The question here is at which biaxial strain in the (001) plane the volume per atom of AlGaWO6 (P-42_1m) reaches 10.280 Å³, within 0.010 Å³. Calculations with PBE in VASP are used to answer it. Calculations are available only at the following settings: -1, -0.5, 0, +0.5 and +1 %.

The first run, at +0.5 %, gives 10.425 Å³. With the result too high, we can rely on a simple physical fact: stretching a crystal usually gives it more volume. The setting that this suggests next is 0 %, and it gives 10.352 Å³. A straight line through the last two runs reaches the target at about −0.49 %. The nearest available setting is −0.5 %, which gives 10.280 Å³. This is close enough to 10.280 Å³ to end the search, which took three runs in total.